This search looked among 11 crystals of space group R3m for one with a density of 4.381 g/cm³, within 0.200 g/cm³, calculating one candidate after another with rev-vdW-DF2 in VASP.

The mean atomic mass of each candidate was already known and is listed below.

```
candidate	mean atomic mass (u)
GaInSbN	80.1
NiSe	68.8
ScGe2BiSb2Te8	118.8
HfSi3SnC3	52.2
ZnSiO3	28.3
GaAgO2	52.4
ZnHgSeS	94.3
TaC	96.5
MnInPCl	59.0
AlSbAsP	63.7
AgBiHN	83.0
```

Previous results for crystals of space group R3m indicated that the density mostly rose with the mean atomic mass, those with a higher mean atomic mass having a higher density. The search followed this. The calculation for NiSe, taken first, gave 7.202 g/cm³. Since the value exceeded the target, ZnSiO3, with its lower mean atomic mass of 28.3 u, was taken next, giving 4.421 g/cm³. This one fell within the tolerance and was taken as the result of the search for 4.381 g/cm³.